Our target is a minimum direct gap of 0.854 eV for HgS (zinc blende), with a tolerance of 0.020 eV. The setting we vary is the thickness of a film with (110) faces, and each run uses PBEsol in VASP 6.6.1. The workflow can run calculations only at 6.2, 8.3, 10.4 and 12.5 Å.

The search begins with a run at 12.5 Å, which gives 0.414 eV. With the first result too low and the first setting already at the edge of the range, there is only one direction left to search. Running 10.4 Å next gives 0.505 eV. That step helped but did not reach the target. A run further on, at 6.2 Å, gives 0.857 eV. That is close enough to 0.854 eV to fall within the tolerance, and the search stops after three runs.

The table below lists every run described above, in the order in which it was made.

```
thickness (Å)  minimum direct gap (eV)
12.5                             0.414
10.4                             0.505
6.2                              0.857
```